The question considered is which strain along [100] under uniaxial stress brings the transverse strain of MgSiN2 (Pna2_1) to −0.35 %, with a tolerance of 0.05 %. It is answered by PBE calculations in VASP. Results exist for the settings -2, -1, +1 and +2 % only. Intermediate settings were not computed.

A first calculation at +2 % gives −0.50 %.

As a crystal that is stretched in one direction usually shrinks across it, and the value obtained so far was too low, the search continued with +1 %. The result was −0.25 %. No setting meets the tolerance. The target of −0.35 % lies between the results for the neighbouring settings +1 % and +2 %, but neither is close enough. The closer of the two is +1 %, with −0.25 %. A straight line between the two results reaches the target at about +1.4 %.